To find a crystal among 10 crystals that contain hafnium whose formation energy equals −0.582 eV/atom within 0.100 eV/atom, we calculated the formation energy candidate by candidate using PBEsol in SIESTA 5.4.2. The table below gives the known mean atomic mass for every candidate.

```
candidate          mean atomic mass (u)
HfTa3N4 (R-3m)                     97.2
Hf3TiO8 (C222)                     59.3
Ba2SrHf3O9 (Cmmm)                  69.4
HfNb6N7 (R-3m)                     59.6
HfW2N3 (P-3m1)                     98.0
HfVO4 (R-3m)                       48.9
Hf3TiGe4 (Cmmm)                   109.2
HfTaVC3 (P3m1)                     74.4
Hf2Ti2VN5 (I4mm)                   57.4
Hf6TaC7 (R-3m)                     95.4
```

Earlier results for crystals that contain hafnium link a higher mean atomic mass to a higher formation energy in most cases, and this tendency served as a guide in choosing among them.

The first candidate, Hf6TaC7, gives a formation energy of −1.032 eV/atom.

The value falls short of the target, and we therefore selected Hf3TiGe4, whose mean atomic mass of 109.2 u is higher. Its calculation gives −0.613 eV/atom.

This crystal is therefore the one sought, and the search ended after two runs.